### A search over crystals that contain gallium for a chosen value of minimum direct gap

The question is which of 10 crystals that contain gallium reaches a minimum direct gap of 0.46 eV, within 0.07 eV. We answer it by calculating one candidate after the other with PBE in Elk. Before these calculations, the structures were relaxed with a different method, PBEsol.

Each candidate's mean atomic mass is already available. The table below collects these values.

```
candidate,mean atomic mass (u)
AlGa2Sb2As (P3m1),81
GaInAsP (P-4m2),73
GaAlAs2 (P3m1),62
GaAlN2 (P4/mmm),31
CaLiGaP2 (I-4m2),36
GaAlSb2 (P-4m2),85
LiGaS2 (P-3m1),35
GaAlP2 (P3m1),40
Ga4As3P (P-43m),67
Sc2GaInO6 (R3),37
```

We let earlier results for crystals that contain gallium guide the choice. In those, a higher mean atomic mass mostly came with a smaller minimum direct gap.

Our first candidate, CaLiGaP2, has a minimum direct gap of 0.79 eV. This is too high, so we turn to a crystal with a higher mean atomic mass: GaAlP2, whose mean atomic mass is 40 u. It gives 1.64 eV. Here the rule of thumb fails: the result for GaAlP2 moved away from the target. The mean atomic mass alone does not fix the outcome, and we keep searching. Since we are above the target, we choose a crystal with a higher mean atomic mass. GaAlAs2, at 62 u, gives 0.77 eV. Too high, then, and so the next candidate should have a higher mean atomic mass. We take Ga4As3P (67 u) and find 0.80 eV. The value for Ga4As3P lies further from the target, which the rule of thumb did not predict. So the mean atomic mass is not all that matters, and we go on. Since we are above the target, we choose a crystal with a higher mean atomic mass. GaInAsP, at 73 u, gives 0.43 eV. This is the crystal we were looking for, and the search ends here after five runs.